### Finding a crystal with a chosen minimum direct gap among crystals that contain cadmium

The question: which of 12 crystals that contain cadmium has a minimum direct gap of 1.591 eV, within 0.070 eV? The minimum direct gap is calculated with PBE in CP2K 2026.2, one candidate at a time. The geometries come from an earlier relaxation with PBEsol.

The mean atomic mass is available for all candidates:

| candidate | structure | mean atomic mass (u) |
|---|---|---|
| CdZnS2 | R3m | 60 |
| Mg2Cd2SiGeO8 | Imm2 | 36 |
| Sc2AlGaCd2O8 | Pm | 39 |
| ZnCdHgS3 | P3m1 | 79 |
| MgCdSn2O6 | Pmn2_1 | 47 |
| Zn4CdSe5 | R3m | 77 |
| Zn3CdHgS5 | R3m | 67 |
| ZnCd2Se3 | P3m1 | 88 |
| Sc4ZnCdO8 | F-43m | 35 |
| Mg3Cd2O5 | Immm | 38 |
| Cd4SiS6 | Cc | 61 |
| Mg5CdO6 | Cm | 27 |

For crystals that contain cadmium, mean atomic mass and minimum direct gap tend to move in opposite directions. A higher mean atomic mass mostly means a smaller minimum direct gap. This trend steers the search.

First candidate: Mg2Cd2SiGeO8, with a minimum direct gap of 1.750 eV. Too high. The next choice is Sc2AlGaCd2O8, whose mean atomic mass is higher, at 39 u. Its result is 2.084 eV. The rule of thumb does not hold for Sc2AlGaCd2O8. Its result moved away from the target. Clearly, the mean atomic mass is not the only factor. We are above the target. We pick a crystal with a higher mean atomic mass. That is MgCdSn2O6, with 47 u, and it gives 1.544 eV. This is the crystal we wanted. No further candidates are needed.